## Finding the pressure that gives SrTiO3 (cubic perovskite) a chosen mean nearest-neighbour distance

The aim is to find the pressure that gives SrTiO3 (cubic perovskite) a mean nearest-neighbour distance of 2.0835 Å, to within 0.0007 Å. Runs with LDA in Quantum ESPRESSO settle the question. Runs are available only at the following settings: 0, 1.5, 3 and 4.5 GPa.

The search starts at 0 GPa, which gives 2.0886 Å. Going to 3 GPa is the natural next step, because the value is too high and pressure usually brings the atoms closer together. The run at 3 GPa gives 2.0787 Å. A linear estimate based on the last two runs suggests 1.5 GPa. Since 1.5 GPa is the nearest setting available, that is where the next run goes. It gives 2.0835 Å. That falls within the tolerance, which completes the search in three runs.